The aim is to find, among 9 crystals of space group Imm2 that contain copper, a crystal with a maximum zone-centre phonon frequency without LO shift of 254 cm⁻¹, to within 20 cm⁻¹. Each candidate is calculated in turn with SevenNet-0 in SevenNet 0.13.0.

For each candidate, the mean nearest-neighbour distance is already known from earlier calculations:

| candidate | mean nearest-neighbour distance (Å) |
|---|---|
| KYCuO3 | 2.09 |
| Cd3Cu4O7 | 2.03 |
| AlGaCu2O4 | 1.90 |
| KCuSbO3 | 2.08 |
| ScGaCu2O4 | 1.90 |
| CuAuSn2 | 2.70 |
| GaInCu2O4 | 1.92 |
| CoNiCu2 | 2.49 |
| KScCuO3 | 2.03 |

Guide for the choice: in earlier results for crystals of space group Imm2 that contain copper, crystals with a larger mean nearest-neighbour distance have mostly had a lower maximum zone-centre phonon frequency without LO shift.

I start with ScGaCu2O4, which gives 715 cm⁻¹. That is too high, so I turn to a crystal with a larger mean nearest-neighbour distance: CoNiCu2, at 2.49 Å. It gives 258 cm⁻¹. This is the crystal I was looking for, so the search ends here.